# Finding the biaxial strain in the (0001) plane that gives La2SO2 (P-3m1) a target c-axis lattice thermal conductivity at 300 K

The aim is to find the biaxial strain in the (0001) plane that brings the c-axis lattice thermal conductivity at 300 K of La2SO2 (P-3m1) to 6.88 W/(m K), within 0.20 W/(m K). Each run is a PBEsol calculation in VASP. For reference, the available settings are 0, +1.5, +3 and +4.5 %, and no others.

At +1.5 %, the first calculation yields 8.17 W/(m K). Since the result is too high and the direction is not yet known, the next run is at +3 %. It yields 6.77 W/(m K). The value of 6.77 W/(m K) at +3 % is close enough to 6.88 W/(m K), so the search ends here after two runs. Between the runs made, 6.88 W/(m K) is reached at about +2.88 %, according to an interpolation.